Tuning the uniaxial stress of LaAlO3 (cubic perovskite) by strain along [111] under uniaxial stress

This exercise finds the strain along [111] under uniaxial stress giving LaAlO3 (cubic perovskite) a uniaxial stress of -5.74 GPa, within 0.60 GPa. All runs are PBE calculations in SIESTA 5.4.2. Only the settings -1.6, -0.8, +0.8 and +1.6 % are available for runs.

At +1.6 %, the first calculation yields 5.76 GPa. The value so far is too high. Since more stretching needs more tensile stress, the next run uses -0.8 %. It gives -2.88 GPa. A straight line through the last two runs reaches the target at about -1.59 %. The nearest available setting is -1.6 %, which gives -5.97 GPa. The value is close enough to the target, so the search ends after three runs.